### Finding the biaxial strain in the (001) plane that gives HfSiO4 (I4_1/amd) the wanted minimum optical phonon frequency

At which biaxial strain in the (001) plane does the minimum optical phonon frequency of HfSiO4 (I4_1/amd) reach 84 cm⁻¹, within 3 cm⁻¹? To answer this, we ran PBEsol calculations in the unnamed code. Runs exist for -3, -1.5, 0, +1.5 and +3 % and for no other settings.

We start at −1.5 %, which gives 115 cm⁻¹.

The target is lower than that, but one point isn't enough to know which way to go. A run at −3 % gives 85 cm⁻¹. That counts as a match for the target, and the search ends here after two runs.